### Adjusting share of O replaced by S to reach a chosen shear modulus in CdO (rock salt)

Task: set the share of O replaced by S so that the shear modulus of CdO (rock salt) is 40.37 GPa, within 0.70 GPa. Method: r2SCAN. Program: the unnamed code. The choice of setting is limited to 0, 25, 50, 75 and 100 %.

Run 1 is at 50 %. It gives 43.56 GPa. The value is too high. One run does not show the direction. A second run at 100 % gives 38.73 GPa.

A straight line through the last two runs reaches the target at about 83 %. The nearest available setting is 75 %. It gives 40.77 GPa. This matches 40.37 GPa within the tolerance. The search stops after three runs.